### Searching crystals that contain boron for a target bulk modulus

Target: a bulk modulus of 140.25 GPa, within 3.00 GPa. Candidates: 8 crystals that contain boron. Method: WC in GPAW, one candidate per run.

The formation energy of every candidate is known from earlier calculations:

```
candidate    structure  formation energy (eV/atom)
GaBP2            P-4m2                     −0.1836
GaB3Sb2P2         Cmm2                      0.1836
GaB3P4           P-43m                     −0.2023
BP            wurtzite                     −0.4359
GaB3Sb4          P-43m                      0.3710
AlB2AsP2         I-4m2                     −0.1819
AlGaB2As4        P-42m                     −0.0014
BP         zinc blende                     −0.4463
```

Within crystals that contain boron, earlier results indicate that the bulk modulus is mostly lower where the formation energy is higher. This guides which candidate comes next.

1. Candidate one is GaBP2, at 118.42 GPa.
2. This is too low, so the next candidate has a lower formation energy: BP (wurtzite), at −0.4359 eV/atom. It gives 170.30 GPa.
3. By a linear estimate from the last two results, the target lies near a formation energy of −0.2898 eV/atom. The closest candidate left is GaB3P4 (−0.2023 eV/atom), which yields 139.37 GPa.

This is the crystal the search was looking for.